## Which value of the biaxial strain in its plane brings MoSeS (single layer) to the wanted film height

The question was what biaxial strain in its plane brings the film height of MoSeS (single layer) to 3.37 Å, give or take 0.01 Å. I searched for the answer with PBEsol in GPAW. Runs are possible only at 0, +1.2, +2.4 and +4.8 %.

Starting at +4.8 %, I got a value of 3.33 Å.

The value from my first run was too low, and that run had used the last setting available in that direction. That left one side only, so I tried +2.4 % and got 3.37 Å. That falls within the tolerance, so I did not need further runs. It took two runs in all.